Target: a strain normal to the plane of -1.145 % for Ta2O5 (Pmm2), within 0.100 %. Setting: biaxial strain in the (001) plane. Method: PBE in VASP. Calculations are available only at -2, -1, +1 and +2 %.

Run one uses -2 % and gives 1.418 %. Because a crystal that is stretched in a plane usually gets thinner across it, a result that is too high points to +1 %. That setting gives -0.578 %. Drawing a straight line through the last two results points to about +1.9 %. At the nearest setting, +2 %, the result is -1.083 %. The tolerance is met, and the search ends here.